## Finding the biaxial strain in the (10-10) plane that gives CdGeN2 (P3m1) a chosen density

The task is to find the biaxial strain in the (10-10) plane that brings the density of CdGeN2 (P3m1) to 6.153 g/cm³, within 0.010 g/cm³. Each run is a MACE-MPA-0 calculation in MACE. Only the settings 0, +1, +2 and +3 % are open to us.

The search starts at +1 %, which gives 6.258 g/cm³. At this point the value is too high. A known fact helps here: stretching a crystal usually lowers its density. It points the search toward +3 %. The value for +3 % is 6.125 g/cm³. Between +1 % and +3 % the value crosses the target. So we choose +2 % next, which gives 6.193 g/cm³. +2 % and +3 % are neighbouring settings. The target of 6.153 g/cm³ lies between their results. Neither result is within the tolerance. The closest run is +3 %, at 6.125 g/cm³. A straight line between the two results reaches the target at about +2.6 %.